Question: which biaxial strain in the (0001) plane brings the density of InBP2 (R3m) to 4.218 g/cm³, within 0.010 g/cm³? Method: PBE+D3 in VASP 6.6.1. The settings that can be computed are -2, -1, 0, +1 and +2 %.

Starting at 0 % gives a value of 4.287 g/cm³.

The value so far is too high. It is known that stretching a crystal usually lowers its density. The next setting is therefore +2 %. It gives 4.154 g/cm³.

By a straight line through the last two results, the target lies at about +1.0 %. +1 % is the nearest setting that can be used. It gives 4.220 g/cm³.

The search ends here, after three runs. The result is within the tolerance.

The following table collects the runs discussed above, from first to last.

| strain (%) | density (g/cm³) |
|---|---|
| 0 | 4.287 |
| 2 | 4.154 |
| 1 | 4.220 |